### Finding the biaxial strain in the (100) plane for a set in-plane stress in Ag2AuBi2 (Cmce)

Here, PET-OMAD-S calculations in UPET 0.3.1 locate the biaxial strain in the (100) plane that gives Ag2AuBi2 (Cmce) an in-plane stress of 1.13 GPa to within 0.30 GPa. Runs are possible at -2.4, -1.2, +1.2 and +2.4 % only.

The search begins at -1.2 %, which yields -1.63 GPa. So far the result is too low, and more stretching needs more tensile stress. The next run therefore uses +1.2 % and yields 1.14 GPa.

This meets the target of 1.13 GPa within the tolerance, so no further run follows. Exactly 1.13 GPa would follow at about +1.19 %, by interpolation between the runs.